Selecting crystals that contain gallium by their band gap

The aim was to find which of 10 crystals that contain gallium has a band gap of 4.026 eV, within 0.040 eV. Candidates were calculated one after another using LDA in SIESTA.

For all candidates, the mean atomic mass is known in advance, as listed below.

| candidate | mean atomic mass (u) |
|---|---|
| Ga2BP3 (Imm2) | 40.5 |
| Ga3BiP2 (I-4m2) | 80.0 |
| AlGaIn4Sb6 (Cm) | 107.2 |
| GaAlSb2 (Cm) | 85.1 |
| GaIn3Te2Se2 (Cm) | 103.4 |
| AlGaO3 (R3c) | 28.9 |
| AlGa2As3 (Imm2) | 65.2 |
| LiGa2Ru (Heusler) | 61.9 |
| GaTlTeSe (Pm) | 120.2 |
| GaGe2SbTe5 (P3m1) | 108.3 |

For crystals that contain gallium, earlier results indicate that the band gap is mostly smaller where the mean atomic mass is higher. The choice of candidates follows this trend.

The first calculation, for AlGaIn4Sb6, gave 0.000 eV. Since the value was below the target, we chose a crystal with a lower mean atomic mass. The choice was AlGaO3, at 28.9 u, which gave 4.033 eV. It is therefore the crystal that was looked for. The search required two runs.